The question is which pressure gives CuScO2 (P-6m2) a lattice parameter c of 4.265 Å, allowing a deviation of 0.002 Å. I answer it with SIESTA, at the PBE level. For this question I am restricted to runs at 0, 2.5, 5 and 7.5 GPa.

A first calculation at 0 GPa yields 4.290 Å. So far the result is too high. It is known that pressure usually shortens the lattice parameters. This points me to 2.5 GPa, and that run gives 4.278 Å. A straight line through the last two runs reaches the target at about 5.2 GPa. The nearest setting available is 5 GPa, which gives 4.265 Å. That meets the target: at 5 GPa the value is 4.265 Å, after three runs in all.

All runs mentioned above appear in the following table in the order of their making.

| pressure (GPa) | c (Å) |
|---|---|
| 0 | 4.290 |
| 2.5 | 4.278 |
| 5 | 4.265 |